Thickness of a film with (11-20) faces needed to reach a target ionisation energy for MgCdSeS (P3m1)

Sought here is the thickness of a film with (11-20) faces that gives MgCdSeS (P3m1) an ionisation energy of 6.218 eV within 0.008 eV. The values come from PBEsol in VASP. At settings other than 4.2, 8.3, 12.5 and 16.7 Å, no runs can be done.

Starting at 4.2 Å yields 6.356 eV.

With the first run at a limit of the range and its value too high, the remaining choices all lie on one side. The run at 12.5 Å yields 6.222 eV. This falls within the tolerance, so the search for 6.218 eV ends with two runs.